Goal: find, among 14 crystals that contain oxygen, one with a volume per atom of 16.5 Å³ (±0.2 Å³). Each candidate is calculated in turn with PBE+U in VASP.

The mean atomic mass is already known for each candidate:

| candidate | structure | mean atomic mass (u) |
|---|---|---|
| Sr4Cr2InO9 | Fmm2 | 44.6 |
| Na5MnSbO6 | P-31c | 29.8 |
| LiVGaO4 | C2/c | 27.4 |
| Ca3YCrO6 | R-3c | 32.5 |
| ZrCr4Sn5O15 | Cmm2 | 45.3 |
| NaMnSnO4 | Cmcm | 37.2 |
| Sr2VSO6 | P-1 | 35.4 |
| V2FeCu3O6 | C2/m | 37.0 |
| CaPrMn2O6 | Pmn2_1 | 38.7 |
| La3FeWO9 | P6_3 | 57.2 |
| KNbCr3O9 | Pmn2_1 | 30.9 |
| KBa2Fe3O6 | Fmmm | 48.1 |
| CaMnCoO4 | Pnma | 31.1 |
| MnFeCu2O4 | C2/c | 37.7 |

The choice uses a trend from earlier results for crystals that contain oxygen: where the mean atomic mass is higher, the volume per atom is mostly larger too. Starting with Ca3YCrO6: 13.0 Å³. Too low. A higher mean atomic mass should help, so the next candidate is KBa2Fe3O6, with a mean atomic mass of 48.1 u. It gives 16.6 Å³. So this one matches 16.5 Å³, and the search ends here.